Using r2SCAN in VASP 6.6.1, we search for the thickness of a film with (100) faces that brings the mean nearest-neighbour distance of SiO2 (rutile) to 1.720 Å, accepting any result within 0.001 Å. The available settings are 6.3, 8.4, 10.5 and 12.6 Å, and any answer must come from this list.

The first run, at 8.4 Å, gives 1.728 Å. That is too high, and one run does not tell us which way to go, so we made a second run at 10.5 Å. It gives 1.735 Å. The direction was wrong. On the other side, at 6.3 Å, the result is 1.721 Å. This result is inside the tolerance, so the search is complete.